At what biaxial strain in the (0001) plane does the volume per atom of Ni5Ru3Si2Ge2 (P3m1) reach 12.31 Å³, within 0.01 Å³? Calculations with MACE-MPA-0 in MACE answer the question. The calculations could be run only at -0.8, 0, +0.8 and +1.6 %.

We start at 0 %. The result is 12.22 Å³.

The value stands too low at this point. Because stretching a crystal usually gives it more volume, the right move is clear. The search goes to +0.8 %. There it finds 12.32 Å³. This result is close enough to the target of 12.31 Å³. The search is over after two runs.